Which strain along [110] under uniaxial stress gives NaBiS2 (I4_1/amd) a volume per atom of 23.972 Å³, within 0.007 Å³? This is found by calculation, with MACE-MPA-0 in MACE. Calculations are limited to -0.5, 0, +0.5 and +1 %.

A first run is made at 0 %. It gives 24.015 Å³. So far the result is too high. It is known that stretching a crystal usually gives it more volume. The search therefore moves to -0.5 %, which gives 23.968 Å³. This lies close enough to the target of 23.972 Å³, and the search stops after two runs. Interpolated between runs, the value would be exactly 23.972 Å³ at about -0.457 %.